### Finding the share of Se replaced by S that gives SiGeSn2Se8 (single layer) a chosen formation energy

The task here is to find the share of Se replaced by S that brings the formation energy of SiGeSn2Se8 (single layer) to -0.327 eV/atom, with a tolerance of 0.005 eV/atom. The answer comes from calculations with PBE using GPAW 26.7.0. Calculations are available only at the following settings: 0, 25, 50, 75 and 100 %.

The search begins at 100 %, where the result is -0.353 eV/atom. Since the first run already sat at one end of the range of settings and its value was too low, the remaining candidates all lie on one side of it. Of these, 75 % comes next, and it gives -0.330 eV/atom. With this, the target of -0.327 eV/atom is met within the tolerance, and the search is complete.